To pin down the biaxial strain in the (0001) plane at which Ta2C (CdI2 type) had a volume per atom of 13.601 Å³, within 0.050 Å³, a series of PBEsol runs was made in Quantum ESPRESSO. Only a fixed set of settings was available for the simulations: -2.4, -1.2, 0, +1.2 and +2.4 %.

The initial run was made at −1.2 % and gave 13.367 Å³. With the current value too low, the search drew on a basic fact: stretching a crystal usually gives it more volume. Following it, the next run was made at +1.2 % and gave 13.834 Å³. A linear estimate from the last two runs put the target near 0.0 %, so the run was made at 0 %, the closest setting available. It gave 13.597 Å³. This matched 13.601 Å³ closely enough, and the search was complete.